# Which of the crystals that contain sodium has the wanted elastic constant C44?

Using MACE-MPA-0 in MACE 0.3.16, we calculate the elastic constant C44 of 16 crystals that contain sodium one at a time until one reaches 96.38 GPa, within 4.00 GPa.

We already know the formation energy of each candidate from previous calculations. The values are as follows.

\begin{tabular}{lrr}
\hline
candidate & structure & formation energy (eV/atom) \\
\hline
NaAgSe & I4/mmm & -0.6029 \\
NaTaO2 & P6\_3/mmc & -2.2409 \\
NaCdAgSiS4 & I-4 & -0.6731 \\
Na2O & Pn-3m & -1.0474 \\
NaGaSi & P4/nmm & -0.0350 \\
NaLaTi2O6 & Fm-3m & -3.1558 \\
NaNdTa2O6 & Fm-3m & -2.8215 \\
Na2PtH4 & I4/mmm & -0.4402 \\
Na3LiBr4 & P-43m & -1.6515 \\
NaRu2BiO6 & P4/mmm & -1.1584 \\
Na5Sr2As3 & I4/mmm & -0.5951 \\
NaSbTeSe & R3m & -0.5638 \\
NaHf2BiO6 & R3 & -2.8493 \\
NaLiIr2O6 & R3 & -1.1847 \\
BaNa2SnO4 & P-6m2 & -1.7788 \\
Na3CuBr4 & P-43m & -1.3136 \\
\hline
\end{tabular}

Among crystals that contain sodium, a higher formation energy mostly goes with a lower elastic constant C44, according to earlier results. This guides our next pick. We start with NaNdTa2O6, whose elastic constant C44 comes out at 31.85 GPa. The value is too low. Next comes NaLaTi2O6, whose formation energy of -3.1558 eV/atom is lower, and it gives 96.03 GPa. With this crystal the search is complete after two runs, since it is the one we are looking for.